Search over share of Hf replaced by Zr for a target lattice parameter a of Hf3AlN (Cmcm)

The question here is at which share of Hf replaced by Zr the lattice parameter a of Hf3AlN (Cmcm) comes within 0.0020 Å of 3.3597 Å. I answered it with r2SCAN calculations in the unnamed code. Only the settings 0, 33.3, 66.7, 83.3 and 100 % are open to calculation here.

At 100 %, the first run gives 3.3723 Å.
My first run used a setting at one end of the range, and its value came out too high. That leaves only the settings on one side, so I ran 83.3 % next. It gives 3.3636 Å.
The change went the right way but fell short. Going further, to 66.7 %, gives 3.3537 Å.
The search ends here without a match. 66.7 % and 83.3 % are neighbours among the available settings, and 3.3597 Å lies between their results. Neither result is within the tolerance. Of the two, 83.3 % comes closest with 3.3636 Å. A linear interpolation places the target at about 77 %.